The task is to find the pressure that gives Sn2SeS3 (P3m1) a volume per atom of 22.574 Å³, to within 0.100 Å³. The volume per atom is calculated with rev-vdW-DF2 in Quantum ESPRESSO 7.5. Runs are possible at 0, 1, 2 and 4 GPa and at no other setting.

The first run, at 1 GPa, gives 23.170 Å³. The value so far is too high. It is known that pressure lowers the volume per atom. The next setting is therefore 4 GPa, on the side this points to. It gives 21.719 Å³. The last two runs define a straight line. It meets the target at roughly 2.2 GPa, so the next run is at 2 GPa. The value is 22.589 Å³. The tolerance is satisfied. The search therefore ends.

The table below lists all runs described above in the order in which they were made.

```
pressure (GPa)  volume per atom (Å³)
1                             23.170
4                             21.719
2                             22.589
```